Problem: at which biaxial strain in the (0001) plane does the mean nearest-neighbour distance of AlB5N6 (R32) reach 1.4704 Å, within 0.0030 Å? We answer this with calculations using PBE+D3(BJ) in Quantum ESPRESSO 7.5. Runs are possible only at the settings -2, -1, 0, +1 and +2 %.

Step 1: run at 0 %. The value is 1.4865 Å. The value so far is too high. We know that stretching a crystal usually moves its atoms apart. This tells us which side to search. The next setting is -2 %, and it gives 1.4568 Å. From the last two points, a straight line predicts the target at roughly -1.1 %. We choose -1 %, which is closest. The result is 1.4716 Å. This lies within the tolerance, so we are done.